## Searching crystals that contain tellurium for a target density

Target: a density of 6.071 g/cm³, within 0.060 g/cm³. Candidates: 11 crystals that contain tellurium. Method: PBE in VASP, one candidate per run. For guidance, the mean atomic mass of each candidate is given here.

```
candidate,mean atomic mass (u)
P2Te2O (P4/nmm),66.6
Fe4Te3Se (Fmm2),85.6
Ga4In4TeSe6S (Amm2),85.7
Mg3Zn2CdHg2Te8 (C2),108.6
Zn2HgTe3 (Imm2),119.0
Mg2ZnCd4HgTe8 (Imm2),111.6
Al2CdTe4 (I-4),96.7
Cd6TeSe4S (Cm),95.8
Ca2TiTeO6 (C2/m),35.2
Ga2HgTe4 (I-4),121.5
YTe (NiAs type),108.3
```

The choice draws on earlier results for crystals that contain tellurium: there, a higher mean atomic mass usually comes with a higher density.

First calculated is Ca2TiTeO6: 4.522 g/cm³. Since the result lies below the target, YTe comes next, with a higher mean atomic mass of 108.3 u. Its value is 6.052 g/cm³. This is the crystal the search was looking for.